The question addressed here is at which pressure the change in volume per atom of MnGeO3 (R-3) equals -8.924 % to within 0.300 %. Calculations with PBEsol in VASP are used to answer it. The available runs are restricted to the settings 5, 10, 15 and 20 GPa.

At 15 GPa, the first run yields -6.898 %. This is above the target, and a single run does not show in which direction to move. A second run is therefore made at 5 GPa. It gives -2.608 %. The last two results, joined by a straight line, reach the target at roughly 19.7 GPa. At 20 GPa, the nearest available setting, the result is -8.731 %. This meets the target within the tolerance, and the search is concluded.